Which biaxial strain in the (0001) plane gives SnPbSbCl (R3m) the volume per atom I wanted

The question is at which biaxial strain in the (0001) plane the volume per atom of SnPbSbCl (R3m) reaches 31.30 Å³, within 0.01 Å³. I answered it with r2SCAN calculations in VASP. Runs are only possible at -1, 0, +1 and +2 %, so I'll stick to those.

I started at 0 % and got 31.33 Å³.

So far the value is too high. We know that stretching a crystal usually gives it more volume, so the next setting I tried was -1 %. It gave 31.30 Å³.

This is close enough to 31.30 Å³, so no further runs were needed.